# Tuning the strain normal to the plane of LuNi5 (P6/mmm) by biaxial strain in the (11-20) plane

This section finds the biaxial strain in the (11-20) plane at which the strain normal to the plane of LuNi5 (P6/mmm) comes to −2.027 %, within 0.200 %, using calculations with MACE-MPA-0 in MACE 0.3.16. Calculations are available only at -2.4, -1.2, +1.2 and +2.4 %.

The search begins at +1.2 %, which gives −0.979 %. The value found up to this point is too high. A crystal that is stretched in a plane usually gets thinner across it, so the search moves to +2.4 %, where the result is −1.894 %. Since the value is now within the tolerance, no further runs are needed. The search took two runs in all.